The aim was to find the biaxial strain in its plane at which the minimum optical phonon frequency of WMoS4 (single layer) reached 143.09 cm⁻¹, within 0.70 cm⁻¹. This was answered with PBE calculations in GPAW. Runs were possible only at the following settings: -2, -1, 0, +1 and +2 %.

The first run, at 0 %, gave 141.20 cm⁻¹.

The result fell short of the target, but a single run gave no direction. A second run at +1 % gave 138.17 cm⁻¹.

A straight line through the last two runs reached the target at about -0.6 %. The nearest setting available, -1 %, gave 144.50 cm⁻¹.

Results for -1 % and 0 %, neighbouring settings, fell on either side of 143.09 cm⁻¹, both outside the tolerance, so no setting was found. The result for -1 %, 144.50 cm⁻¹, was the closest. On a straight line between the two results the target would be reached at about -0.6 %.

All runs described above are listed below in the order in which they were made.

| strain (%) | min. optical phonon at Γ (cm⁻¹) |
|---|---|
| 0 | 141.20 |
| 1 | 138.17 |
| -1 | 144.50 |